Target: a minimum direct gap of 1.94 eV, tolerance 0.10 eV, among 13 crystals that contain aluminium. The calculations use PBE+D3(BJ) in Quantum ESPRESSO and treat one candidate at a time. The crystal structures come from an earlier relaxation with PBEsol.

Already known for each candidate is the mean atomic mass, listed here:

```
candidate	mean atomic mass (u)
AlN (NiAs type)	20
AlN (P6_3/mmc)	20
Al2InN3 (Cm)	35
Al5GaN6 (P31m)	24
Al6GaP7 (R3m)	32
Al2GaP3 (P3m1)	36
AlInP2 (R3m)	51
Al2GaSbP2 (Imm2)	51
Al2O3 (R-3c)	20
GaAlP2 (R3m)	40
Al3AsP2 (Imm2)	36
AlGa2N3 (P6_3mc)	35
AlGa2InP4 (P-4m2)	51
```

Among crystals that contain aluminium, earlier results show that a higher mean atomic mass mostly goes with a smaller minimum direct gap. This guides the choice.

The first calculation treats AlGa2InP4 and yields 1.45 eV. That is too low, so the next candidate has a lower mean atomic mass: GaAlP2, at 40 u. It gives 1.99 eV. This crystal is the one the search looks for, and the search ends after two runs.